### Adjusting the pressure to set the lattice parameter c of AgAsSe2 (R-3m)

Calculations with SevenNet-l3i5 in SevenNet 0.13.0 were made to find at which pressure the lattice parameter c of AgAsSe2 (R-3m) would come to 19.6901 Å, with a tolerance of 0.0200 Å. No settings other than 0, 0.5, 1, 1.5 and 2 GPa could be used for the runs.

A first run was made at 0 GPa. It gave 19.8598 Å. So far the result had been too high. It is known that pressure usually shortens the lattice parameters. The search therefore moved to 0.5 GPa, and this gave 19.7753 Å. A straight line through the last two runs reached the target at about 1.00 GPa. The nearest available setting was 1 GPa, which gave 19.6954 Å. This result met the target of 19.6901 Å within the tolerance, which ended the search after three runs.